For Ba2LaAg5S6 (C2/m), the aim is a volume per atom of 23.00 Å³ within 0.07 Å³. The biaxial strain in the (001) plane is varied, and each setting is calculated with PBEsol in VASP. We were able to run the calculations at -2.4, -1.2, 0, +1.2 and +2.4 %, and at no other settings.

The first run, at −1.2 %, gives 22.55 Å³. Because stretching a crystal usually gives it more volume, a result that is too low tells us which side of the range to try next. We therefore choose 0 % and obtain 22.88 Å³. Since the result is closer but still short of the target, we continue to +1.2 %, which yields 23.22 Å³. The target of 23.00 Å³ lies between the results for 0 % and +1.2 %. These are neighbouring settings, and neither is within the tolerance, so the search stops without a match. Of the two, 0 % is closer, at 22.88 Å³. Drawing a straight line between the results, the target would be reached at about +0.4 %.